The aim is to find the strain along [010] under uniaxial stress for which AlGa2N3 (Imm2) has a mean nearest-neighbour distance of 1.918 Å, to within 0.001 Å. Calculations with PBEsol, carried out in SIESTA, serve this purpose. Calculations can be performed only at the following settings: -1, 0, +1 and +2 %.

A first calculation is carried out at 0 % and returns 1.914 Å. The result so far is too low. The relation that stretching a crystal usually moves its atoms apart determines the side on which the search continues, and the calculation at +1 % yields 1.918 Å. This value lies within the tolerance, and the search concludes.